The goal is an effective electron mass of 0.226 mₑ, within 0.009 mₑ, among 8 crystals of four elements. We calculate candidates one by one with LDA in PySCF 2.15.1. The crystal structures used here are relaxed beforehand with rVV10.

For each candidate, we already know the band gap from previous calculations. The table collects these values.

```
candidate          band gap (eV)
GeBi3SbTe7 (P3m1)          0.307
Si4Sn4Te9S3 (P1)           0.878
InGeSb3S7 (P3m1)           0.468
Pb4TeSeS2 (Pm)             0.333
Ge4TeSeS2 (Pm)             0.713
GeSb2Te2Se2 (R3m)          0.311
GeBiSb3S7 (P3m1)           0.337
Sn4TeSeS2 (Pm)             0.543
```

The choice of candidates follows earlier results for crystals of four elements, in which those with a larger band gap mostly show a larger effective electron mass.

We begin with GeBiSb3S7 and obtain an effective electron mass of 0.200 mₑ.

Since the value is too low, we try InGeSb3S7, which has a larger band gap (0.468 eV). It gives 0.227 mₑ.

This crystal matches the target of 0.226 mₑ, and the search ends.